## Search among crystals of three elements for a target Drude plasma energy

This entry searches 12 crystals of three elements for a Drude plasma energy of 7.289 eV within 0.100 eV. Each candidate is calculated in turn with PBE in VASP.

Known Fermi velocity of the candidates, from earlier calculations:

```
candidate              mean Fermi velocity (×10⁵ m/s)
MgPtSb (half-Heusler)                           7.688
TiAlSb2 (P-4m2)                                 1.589
TaNbSi (P3m1)                                   5.095
HfNbC2 (P4/mmm)                                 7.007
Li2CdPb (Heusler)                              10.420
CuAgSn2 (P-3m1)                                10.235
HfNbGe2 (R-3m)                                  3.916
Al2NiCu (Cm)                                    8.147
TiAl2Rh (R-3m)                                  2.909
ZrTaC2 (R-3m)                                   7.187
CoNi2Ru (Cmmm)                                  2.593
CuRh2Sn (Heusler)                               5.081
```

Within crystals of three elements, earlier data link a higher Fermi velocity with a higher Drude plasma energy in most cases. This guides the choice, and the rule is not applied beyond crystals of three elements.

The search begins with ZrTaC2, whose Drude plasma energy comes out at 6.027 eV. The result falls short of the target. Next is CuAgSn2, whose Fermi velocity is higher at 10.235 ×10⁵ m/s, and it gives 7.313 eV. This crystal is the one sought, and the search ends after two runs.